The task is to tune the strain along [0001] under uniaxial stress for Zr3TiZn8 (R3m) until its volume per atom is 16.562 Å³, give or take 0.004 Å³. Each run is a CHGNet 0.3.0 calculation in the chgnet package. Runs are possible only at 0, +0.75, +1.5 and +2.25 %.

At 0 %, the first run gives 16.532 Å³. The current result is too low. We know that stretching a crystal usually gives it more volume. So we move to +1.5 %. The result there is 16.591 Å³. A straight line through the last two runs reaches the target at about +0.76 %. The nearest available setting is +0.75 %. It gives 16.560 Å³. Close enough. The search stops after three runs.